Here the aim was a mean nearest-neighbour distance of 2.4921 Å, within 0.0200 Å, among 11 crystals of space group P-3m1. Each candidate was calculated in turn at the r2SCAN+D3(BJ) level in the unnamed plane-wave code.

Each candidate's mean atomic mass, known in advance, appears in the table below.

| candidate | mean atomic mass (u) |
|---|---|
| Zn2Al2Se5 | 64.40 |
| AlGaAg2O4 | 47.06 |
| TaNb3S8 | 59.68 |
| Mo2Se3S | 76.81 |
| Ga4Te3Se | 92.58 |
| NbW2C3 | 82.77 |
| V2Pd3S8 | 52.12 |
| BaSrCa2Nb2O9 | 42.33 |
| LaScAl2O6 | 33.38 |
| AlInCu2S4 | 49.64 |
| Pt2TeS3 | 102.32 |

Among crystals of space group P-3m1, a higher mean atomic mass has mostly gone with a larger mean nearest-neighbour distance in earlier results. The search was guided by this relation.

For Zn2Al2Se5, the first candidate, the calculated mean nearest-neighbour distance is 2.4340 Å. The result falls short of the target. Moving to a higher mean atomic mass, we calculated Mo2Se3S (76.81 u) and obtained 2.4851 Å. Accordingly, this is the crystal being sought, found after two runs.